For In4Se3S (single layer), we look for the share of Se replaced by Te at which the formation energy comes to -0.623 eV/atom, within 0.009 eV/atom. Each run is a calculation with r2SCAN in GPAW. Calculations are available only at the following settings: 0, 33.3, 66.7 and 100 %.

A first run at 0 % yields -0.679 eV/atom. Since the first run already sat at one end of the range of settings and its value was too low, the remaining candidates all lie on one side of it. Of these, 66.7 % comes next, and it gives -0.565 eV/atom. Taking the last two runs and joining them with a straight line, we expect the target at roughly 33 %. The closest available setting, 33.3 %, gives -0.621 eV/atom. That is close enough to -0.623 eV/atom, and the search stops after three runs.